**Finding the biaxial strain in the (001) plane that gives ZnS (zinc blende) a target band gap**

We look for the biaxial strain in the (001) plane at which ZnS (zinc blende) has a band gap of 2.004 eV, within 0.005 eV, and run PBEsol calculations in Elk 10.4.9 to find it. A run is possible at -1, -0.5, 0, +0.5 and +1 %, and at no setting in between or beyond.

We start at 0 % and obtain 2.090 eV. The result exceeds the target. To learn which way to move, we add a run at -1 % and get 2.095 eV. Since the result moves away from the target, the next run goes to +0.5 %, on the other side. It gives 2.046 eV. The last step goes the right way but not far enough, so the next run moves on to +1 %. It gives 2.004 eV. This lies within the tolerance, so the search stops.